Band gap of SrS (rock salt) as a function of pressure

The band gap of SrS (rock salt) was to be brought to 2.372 eV, within 0.008 eV, by choice of the pressure. The runs used PBE in FLEUR. These calculations used structures relaxed previously with PBEsol. No runs were possible between or beyond the listed settings, which were 0, 1, 2, 3 and 4 GPa.

The search began at 3 GPa, which gave 2.320 eV. The value was too low. With only one run, the direction was unknown, so a second run followed at 1 GPa, giving 2.397 eV. The last two runs, joined by a straight line, met the target near 1.6 GPa. The next run used 2 GPa, as near as was available, and gave 2.358 eV. The search ended without a match. The settings 1 GPa and 2 GPa are neighbours, and their results bracketed 2.372 eV, yet both fell outside the tolerance. The nearest was 2 GPa, at 2.358 eV. Linear interpolation between them placed the target at about 1.6 GPa.